We ask at which biaxial strain in the (0001) plane the mean nearest-neighbour distance of CaCd2P2 (P-3m1) reaches 2.65 Å within 0.01 Å, and answer this with PBEsol calculations in Quantum ESPRESSO. We compute this quantity only at -1.2, 0, +1.2 and +2.4 %.

At 0 %, the calculation yields 2.67 Å.
With the current value too high, we turn to -1.2 %, because stretching a crystal usually moves its atoms apart. This run yields 2.65 Å.
This result lies within the tolerance, and the search ends.